I wanted to find which of 10 crystals that contain carbon has a mean nearest-neighbour distance of 1.9520 Å, within 0.0100 Å, calculating the mean nearest-neighbour distance for one candidate at a time with PBE+SOC in the unnamed plane-wave code. The table below lists the mean atomic mass of each candidate, which was already known.

| candidate | mean atomic mass (u) |
|---|---|
| Si3GeC2 (P3m1) | 30.15 |
| HfC (rock salt) | 95.25 |
| TaSiC2 (P6_3mc) | 58.26 |
| GeSn3C2 (P3m1) | 75.46 |
| HfSiC2 (P6_3mc) | 57.65 |
| NbC (rock salt) | 52.46 |
| TaC (rock salt) | 96.48 |
| TiC (rock salt) | 29.94 |
| ZrSiC2 (P6_3mc) | 35.83 |
| GePb3C2 (P3m1) | 119.71 |

Among crystals that contain carbon, earlier results indicate that a higher mean atomic mass usually comes with a larger mean nearest-neighbour distance. This tells me which candidate to try. I began with TaSiC2, whose mean nearest-neighbour distance I calculated as 1.9688 Å. To bring the value down, I picked HfSiC2, with a lower mean atomic mass (57.65 u), and got 1.9583 Å. The calculation for HfSiC2 gave 1.9583 Å, which meets the target of 1.9520 Å. The search took two runs.